## What biaxial strain in the (0001) plane brings MoTe2 (P6_3/mmc) to the wanted volume per atom

At which biaxial strain in the (0001) plane does the volume per atom of MoTe2 (P6_3/mmc) reach 25.011 Å³, within 0.050 Å³? Calculations with LDA in CP2K answer this. Only the settings -1.5, -0.75, 0, +0.75 and +1.5 % are available for the runs, so the answer has to be one of these.

A first run is made at 0 %, and it gives 24.775 Å³. It is known that stretching a crystal usually gives it more volume. Since the value so far is too low, this points the search toward +0.75 %, and that setting gives 25.043 Å³. This meets the target of 25.011 Å³ within the tolerance, and the search ends.